One of 12 crystals of space group Cmcm is wanted with a Fermi velocity of 3.9 ×10⁵ m/s, within 0.1 ×10⁵ m/s. Candidates are calculated one at a time with PBE, using GPAW.

The table below gathers the volume per atom of each candidate, taken from earlier calculations.

```
candidate,volume per atom (Å³)
NiB,8.091
VB,9.131
BaSi,31.855
ZrSi,17.676
WB,10.482
YGe,22.866
BaSn,40.318
ScGe,19.278
YSi,21.653
SrSi,27.843
BaGe,33.781
CaSi,23.858
```

Among crystals of space group Cmcm, the volume per atom and the Fermi velocity tend to move in opposite directions in earlier results, so a larger volume per atom points to a lower Fermi velocity. This helps decide where to look.

The calculation begins with YGe and returns 4.5 ×10⁵ m/s.

The value lies above the target. A larger volume per atom is needed, and SrSi, with 27.843 Å³, gives 3.9 ×10⁵ m/s.

The result sits close enough to the target to settle the matter, and the search ends with this crystal after two runs.